To find out at which share of Te replaced by Se the lattice parameter b of Cd5Te4S (R3m) equals 4.41 Å to within 0.01 Å, a series of Stillinger-Weber calculations was run in LAMMPS. Only the settings 0, 25, 62.5, 75 and 100 % were available for the runs.

At 62.5 %, the first calculation gives 4.32 Å. Because the value is too low and the direction is not yet known, the next run was made at 0 %, and it gives 4.48 Å. According to a straight line through the last two points, the target lies at about 27 %. The nearest setting that can be used is 25 %, which gives 4.42 Å. Since this result lies within the tolerance, the search was complete after three runs.